Target: a mean nearest-neighbour distance of 2.1009 Å for Mg3ZnO4 (P4/mmm), within 0.0010 Å. Setting varied: biaxial strain in the (001) plane. Each run is calculated with PBEsol in Quantum ESPRESSO 7.5. The set of permitted settings is limited to -2.4, -1.6, -0.8 and 0 %.

The search starts at -2.4 %, where the result is 2.0652 Å. The result is too low, and because stretching a crystal usually moves its atoms apart, the search moves to -0.8 %. This run gives 2.0990 Å.

The last step was in the right direction but short of the target. The run at 0 % yields 2.1038 Å. Between -0.8 % and 0 % the result passes the target of 2.1009 Å, but both values stay outside the tolerance and no further setting is available. The best result is 2.0990 Å, at -0.8 %. A straight line through the two results reaches the target at about -0.48 %.